A target volume per atom among crystals of space group I4/mcm

The task: find one of 9 crystals of space group I4/mcm whose volume per atom is 26.111 Å³, within 0.500 Å³. We calculate candidates one by one with optB86b-vdW in VASP.

For all candidates the mean atomic mass is known in advance. Here it is:

```
candidate  mean atomic mass (u)
GaHgTe2                   131.4
CuSn2                     100.3
GaInTe2                   109.9
InS                        73.4
Al2Pt                      83.0
Mn2P                       46.9
TlS                       118.2
PdPb2                     173.6
Al2Cu                      39.2
```

Earlier results for crystals of space group I4/mcm show that those with a higher mean atomic mass mostly have a larger volume per atom. We use this to guide the choice. The first candidate is GaHgTe2. Its volume per atom comes out as 28.124 Å³. Too high. TlS has a lower mean atomic mass, 118.2 u. Its result is 25.988 Å³. That matches the target of 26.111 Å³, and we stop here after two runs.